For TiTaO4 (Cmmm), the mean nearest-neighbour distance should come to 2.0012 Å, within 0.0010 Å, and the task is to find the biaxial strain in the (100) plane that does this. Calculations are made with PBE in VASP. For reference, the settings that can be run are -1.5, -0.75, 0, +0.75 and +1.5 %. Values in between cannot be computed directly.

First run: at 0 %, the value is 2.0181 Å. The value so far is too high. Since stretching a crystal usually moves its atoms apart, the next run moves to −0.75 %, which gives 2.0135 Å. Still short of the target in the same direction. The run at −1.5 % gives 2.0015 Å. The target of 2.0012 Å is now met within the tolerance, so the search ends after three runs.